One of 10 crystals of the CdI2 type is wanted with a volume per atom of 21.685 Å³, within 0.500 Å³. Candidates are calculated one at a time with SCAN+rVV10, using VASP 6.6.1.

The mean atomic mass of all candidates is already available and is shown below.

```
candidate  mean atomic mass (u)
Te2C                       89.1
PtSe2                     117.7
CoCl2                      43.3
SnS2                       60.9
HfS2                       80.9
NiO2                       30.2
PdO2                       46.1
PtS2                       86.4
PtO2                       75.7
SiTe2                      94.4
```

In earlier calculations on crystals of the CdI2 type, a higher mean atomic mass has mostly been accompanied by a larger volume per atom, which gives the search a sensible direction.

1. To start with, NiO2 is calculated and gives 9.722 Å³.
2. The value lies below the target. A higher mean atomic mass is needed, and HfS2, with 80.9 u, gives 22.053 Å³.

The result sits close enough to the target to settle the matter, and the search ends with this crystal after two runs.